The search described below seeks the biaxial strain in the (100) plane at which TaPO5 (C2/c) has a mean nearest-neighbour distance of 1.6278 Å, within 0.0007 Å, with every run done with r2SCAN in VASP 6.6.1. Runs are available at -3.6, -2.4, -1.2 and 0 % and at no other settings, which means the setting in question can only be one of these.

The initial run is made at 0 % and gives 1.6410 Å.

It is known that stretching a crystal usually moves its atoms apart. With the current value too high, this pointed the search toward -2.4 %, and the run there gave 1.6316 Å.

A straight line through the last two runs reaches the target at about -3.4 %, so the nearest available setting, -3.6 %, is taken next and gives 1.6273 Å.

This lies within the tolerance, so the search ends here after three runs.